## The mean nearest-neighbour distance of Si3Ge5 (P3m1) as the pressure is varied

Using PBE in CP2K 2026.2, we searched for the pressure at which Si3Ge5 (P3m1) has a mean nearest-neighbour distance of 2.4348 Å, within 0.0010 Å. Only 0, 0.5, 1, 1.5 and 2 GPa are available as settings for the runs.

The first run, at 2 GPa, gives 2.4126 Å. It is known that pressure usually brings the atoms closer together. The result so far was too low, so the next setting was 1 GPa. This gave 2.4231 Å.

From a straight line through the last two results, the target lies at about -0.11 GPa. At 0 GPa, the closest setting, the value is 2.4343 Å. The result is close enough to 2.4348 Å, so no further runs were needed.